## Selection from crystals of space group Cm by maximum zone-centre phonon frequency without LO shift

A crystal with a maximum zone-centre phonon frequency without LO shift of 228.4 cm⁻¹, within 20.0 cm⁻¹, was sought among 12 crystals of space group Cm. The maximum zone-centre phonon frequency without LO shift was calculated for one candidate after another with PET-MAD-S 1.6 in UPET 0.3.1. The bulk modulus of each candidate is known from earlier calculations and is listed below.

| candidate | bulk modulus (GPa) |
|---|---|
| HfWN | 263.9 |
| Ga2BiN3 | 122.9 |
| Ge2Sn2Te3Se | 26.1 |
| BaSrMg2 | 17.2 |
| Si4Ge5Sn2C | 76.4 |
| W2MoSi5Ge | 192.0 |
| ZrHf | 85.4 |
| GaIn5Sb6 | 43.6 |
| NbMoAs4 | 119.4 |
| W2MoN3 | 321.1 |
| NbW2SiGe5 | 162.3 |
| Ga4InP5 | 75.0 |

Earlier results for crystals of space group Cm show that those with a higher bulk modulus mostly have a higher maximum zone-centre phonon frequency without LO shift, and this was used to guide the choice of candidates.

The first calculation was done for HfWN and gave a maximum zone-centre phonon frequency without LO shift of 652.8 cm⁻¹. Too high a result was obtained, and the next candidate, GaIn5Sb6, was picked for its lower bulk modulus of 43.6 GPa. Its result is 195.3 cm⁻¹. A straight line through the last two results puts the target at a bulk modulus of about 59.5 GPa. Of the candidates left, Ga4InP5 comes nearest (75.0 GPa), and it gave 371.1 cm⁻¹. No crystal meeting the criteria was identified in three runs. A bulk modulus in the range 43.6 GPa to 75.0 GPa is indicated by the results and by the rule used for the search, but no candidate that has not yet been tried lies in that range. The best result, 195.3 cm⁻¹, was obtained for GaIn5Sb6.